Screening crystals of space group Cm for a target minimum optical phonon frequency

The question addressed here is which of 12 crystals of space group Cm has a minimum optical phonon frequency of 50.7 cm⁻¹, within 3.0 cm⁻¹. The minimum optical phonon frequency is calculated with PET-OMAD-S in UPET 0.3.1, one candidate at a time. The following table lists the mean nearest-neighbour distance of the candidates, taken from earlier calculations.

```json
[
  {"candidate": "Zr2HfWC4", "mean nearest-neighbour distance (Å)": 2.24},
  {"candidate": "MgHgS2", "mean nearest-neighbour distance (Å)": 2.48},
  {"candidate": "Al4Sb2AsP", "mean nearest-neighbour distance (Å)": 2.47},
  {"candidate": "YSc2InN4", "mean nearest-neighbour distance (Å)": 2.27},
  {"candidate": "Mg6TeSe2S3", "mean nearest-neighbour distance (Å)": 2.50},
  {"candidate": "In3SbTe5Se", "mean nearest-neighbour distance (Å)": 2.86},
  {"candidate": "Si3Ge7C2", "mean nearest-neighbour distance (Å)": 2.19},
  {"candidate": "TiSn3Se4S4", "mean nearest-neighbour distance (Å)": 2.54},
  {"candidate": "Ta2NbMoC4", "mean nearest-neighbour distance (Å)": 2.18},
  {"candidate": "LuScIn2N4", "mean nearest-neighbour distance (Å)": 2.28},
  {"candidate": "W5Mo2C7", "mean nearest-neighbour distance (Å)": 2.18},
  {"candidate": "Na2MgSnSe3S", "mean nearest-neighbour distance (Å)": 2.55}
]
```

The choice is guided by earlier results for crystals of space group Cm, in which those with a larger mean nearest-neighbour distance mostly have a lower minimum optical phonon frequency.

1. The search begins with MgHgS2, which gives 22.1 cm⁻¹.
2. This is too low, so a crystal with a smaller mean nearest-neighbour distance is taken next: LuScIn2N4, whose mean nearest-neighbour distance is 2.28 Å. It gives 121.0 cm⁻¹.
3. A straight line through the last two results puts the target at a mean nearest-neighbour distance of about 2.42 Å. Al4Sb2AsP comes nearest among those left, at 2.47 Å. It gives 52.3 cm⁻¹.

The target is reached with Al4Sb2AsP, whose calculated value is 52.3 cm⁻¹, after three runs.